## Finding a crystal with a set elastic constant C12 among crystals that contain hafnium

Using PET-OMAD-S in UPET 0.3.1, I calculate the elastic constant C12 of one candidate at a time, looking among 13 crystals that contain hafnium for a value of 116 GPa within 8 GPa. I start from the mean nearest-neighbour distances of the candidates, which earlier calculations provide:

| candidate | mean nearest-neighbour distance (Å) |
|---|---|
| HfTa2C3 (I4/mmm) | 2.219 |
| Hf3Nb2CN4 (R-3m) | 2.212 |
| MgHfP2 (R-3m) | 2.623 |
| HfCu4S4 (I-42m) | 2.295 |
| HfMo2CN2 (P3m1) | 2.158 |
| ZrHfTi2N4 (R3m) | 2.168 |
| Hf3Bi2S3 (P-62m) | 2.618 |
| Hf2Be2AlSb (P-6m2) | 2.476 |
| Hf2Zn3Rh3 (P4mm) | 2.701 |
| HfNi2Sn (Heusler) | 2.685 |
| HfGeO4 (I4_1/a) | 1.836 |
| HfTiRuN3 (P3m1) | 2.139 |
| HfWC2 (P4/mmm) | 2.219 |

Guide for the choice: in earlier results for crystals that contain hafnium, crystals with a larger mean nearest-neighbour distance have mostly had a lower elastic constant C12.

My first run is for HfTiRuN3. The elastic constant C12 is 162 GPa. Too high. I pick HfTa2C3, with a larger mean nearest-neighbour distance of 2.219 Å, and get 247 GPa. The result of HfTa2C3 moved away from the target, against the rule of thumb, so the mean nearest-neighbour distance is not all that counts. Since the value lies above the target, Hf2Zn3Rh3 is chosen next for its larger mean nearest-neighbour distance of 2.701 Å. It yields 118 GPa. It matches the target of 116 GPa, and I stop after three runs.